Tuning the mean nearest-neighbour distance of Al2Pt (antifluorite) by thickness of a film with (311) faces

This section asks which thickness of a film with (311) faces gives Al2Pt (antifluorite) a mean nearest-neighbour distance of 2.4415 Å, within 0.0040 Å, and answers it with MACE-MPA-0 calculations in MACE 0.3.16. Calculations can be done at 3.6, 7.1, 10.7 and 14.2 Å and at no other setting.

A first calculation at 7.1 Å yields 2.4792 Å. The value is too high. Since a single run does not show the direction, a second one follows at 14.2 Å and gives 2.5188 Å. The last step went the wrong way, so the next run is at 3.6 Å, on the other side. It gives 2.4420 Å. With 2.4420 Å at 3.6 Å, the target of 2.4415 Å is met after three runs.